This entry determines, by calculations with PBE+D3(BJ) in CP2K 2026.2, the share of Cd replaced by Zn that brings the band gap of Ga2Cd3GeO8 (Cm) to 0.76 eV within 0.06 eV. Structural relaxation had been carried out earlier with PBE. The available runs are limited to the settings 0, 33.3, 66.7 and 100 %.

The initial run is made at 33.3 % and gives 0.56 eV. Since the result is too low and its trend with the setting is not yet known, a further run follows at 100 %, with 0.93 eV. A linear estimate from the last two results places the target near 69 %. The closest setting that can be used is 66.7 %, which yields 0.63 eV. No available setting meets the target. Settings 66.7 % and 100 % are adjacent and bracket 0.76 eV, yet both miss it by more than the tolerance. The nearer result, 0.63 eV, comes from 66.7 %, and a straight line between the two results crosses the target at roughly 81 %.

The following table gives every run, in the sequence in which it was performed.

```
share replaced (%)  band gap (eV)
33.3                         0.56
100                          0.93
66.7                         0.63
```